### Minimum direct gap of La4S5O (Cm) as a function of biaxial strain in the (001) plane

This search varies the biaxial strain in the (001) plane for La4S5O (Cm). The target is a minimum direct gap of 2.37 eV, give or take 0.01 eV. The calculations use PBE in CP2K 2026.2. Calculations can be done for -3.6, -2.4, -1.2 and 0 % and for no other setting.

We start at 0 %. The result is 2.46 eV. The first run sat at the edge of the available settings. Its value came out too high. All remaining candidates lie on one side, and -2.4 % is next. It yields 2.27 eV.

A straight line through the last two runs reaches the target at about -1.1 %. The nearest available setting is -1.2 %. It gives 2.37 eV. This result meets the target. The search stops after three runs.

The runs appear below in the order in which they were carried out.

| strain (%) | minimum direct gap (eV) |
|---|---|
| 0 | 2.46 |
| -2.4 | 2.27 |
| -1.2 | 2.37 |